The aim is to find the pressure at which the volume per atom of TiAlSb2O6 (Pmm2) reaches 11.68 Å³ within 0.06 Å³. Each run uses PBEsol in VASP. Only the settings 0, 2.5, 5 and 7.5 GPa are available for calculation.

The search starts at 0 GPa, which gives 12.11 Å³. The search has so far given a value that is too high. We used the fact that pressure lowers the volume per atom to choose the next setting. That setting is 5 GPa. The result is 11.53 Å³. Between 0 GPa and 5 GPa the value crosses the target. At 2.5 GPa, within that range, the result is 11.81 Å³. The search ends without a setting that meets the tolerance. The two neighbouring settings 2.5 GPa and 5 GPa bracket the target of 11.68 Å³. Their results both lie outside the tolerance. The closest result is 11.81 Å³, obtained with 2.5 GPa. Interpolating linearly between them gives about 3.7 GPa.

The table below lists all runs described above in the order in which they were made.

```
pressure (GPa)  volume per atom (Å³)
0                              12.11
5                              11.53
2.5                            11.81
```